Search over pressure for the wanted minimum direct gap of LiInPI (R3m)

For LiInPI (R3m), we are looking for the pressure that gives a minimum direct gap of 0.97 eV within 0.01 eV. Each run is a PBEsol calculation in GPAW 26.7.0. For now, the set of settings we can run is limited to 0, 0.5, 1 and 2 GPa.

First up is the run at 0 GPa, which gives 1.01 eV.

A value that is too high from the very end of the range narrows things down to one side. Our next run therefore used 0.5 GPa, and it returned 0.97 eV. This is close enough to the target of 0.97 eV, and we stop after two runs.